# TaCo3 (R-3m): matching a target density of states near the Fermi level through the pressure

We searched for the pressure at which TaCo3 (R-3m) had a density of states near the Fermi level of 1.053 states/eV per atom, allowing a deviation of 0.004 states/eV per atom. All runs used PBEsol in GPAW. We restricted ourselves to 0, 5, 10 and 15 GPa, because no calculations could be carried out at any other setting.

As a starting point we chose 0 GPa. The result was 1.081 states/eV per atom. We had started at one end of the range, and the result there was already too high. Because no setting lay further out on that side, the search could only continue in the other direction. The next run used 10 GPa and returned 1.023 states/eV per atom. We drew a straight line through the last two results. It crossed the target at about 4.8 GPa, so we ran the nearest available setting, 5 GPa, and got 1.051 states/eV per atom. Since this was close enough to the target of 1.053 states/eV per atom, no further runs were needed.

To review the procedure, the table below shows every run in the order in which it was performed.

| pressure (GPa) | DOS within 0.4 eV of the Fermi level (states/eV per atom) |
|---|---|
| 0 | 1.081 |
| 10 | 1.023 |
| 5 | 1.051 |